The task is to tune the biaxial strain in the (100) plane for ZrO2 (P4_2/nmc) until its volume per atom is 10.87 Å³, give or take 0.03 Å³. Each run is a PET-MAD-S 1.6 calculation in UPET. The available settings are -4.5, -3, -1.5 and 0 %. No other values can be run.

First run: -1.5 %. Result: 11.09 Å³.
So far the value is too high. Physics helps here: stretching a crystal usually gives it more volume. The next run therefore uses -3 % and gives 10.87 Å³.
At -3 % we get 10.87 Å³. This is within the tolerance, so the search ends here after two runs.